Finding the strain along [100] under uniaxial stress that gives YAl2GaN4 (C2/m) a chosen minimum direct gap

Question: at which strain along [100] under uniaxial stress does the minimum direct gap of YAl2GaN4 (C2/m) reach 1.828 eV, within 0.007 eV? Calculations with LDA in FLEUR answer it. The crystal structures were relaxed beforehand with r2SCAN. Runs are possible only at the following settings: -1, -0.5, 0, +0.5 and +1 %.

The search starts at 0 %, which gives 1.883 eV. The value is above the target, but one run cannot show the direction. At +1 % the result is 1.815 eV. The runs at 0 % and +1 % bracket the target. A run at +0.5 %, between them, gives 1.849 eV. Result: no setting qualifies. The neighbours +0.5 % and +1 % bracket 1.828 eV without reaching the tolerance. +1 % is nearer, with 1.815 eV. On a straight line between them, 1.828 eV is reached at about +0.81 %.